In this exercise we ask at which share of Te replaced by Se the density of Sb2Te3 (R-3m) reaches 6.22 g/cm³, within 0.02 g/cm³. We answer it with PET-OMat-S+D3(BJ) calculations in UPET. Keep in mind that results can be obtained for 0, 33.3, 66.7, 83.3 and 100 % only, so those are the settings we can check.

Run one is at 0 % and yields 6.51 g/cm³. We began at one end of the range and got a value above the target. The search can only continue in one direction now. Trying 33.3 % gives 6.39 g/cm³.

From the last two results, a straight line suggests about 80 %. So we try 83.3 %, the nearest available setting. The result is 6.12 g/cm³. Using a linear estimate through the last two points gives about 65 %. The nearest setting is 66.7 %, and there the value is 6.23 g/cm³. The result falls within the tolerance, so the search is finished after four runs.

The table below lists every run described above, in the order in which it was made.

| share replaced (%) | density (g/cm³) |
|---|---|
| 0 | 6.51 |
| 33.3 | 6.39 |
| 83.3 | 6.12 |
| 66.7 | 6.23 |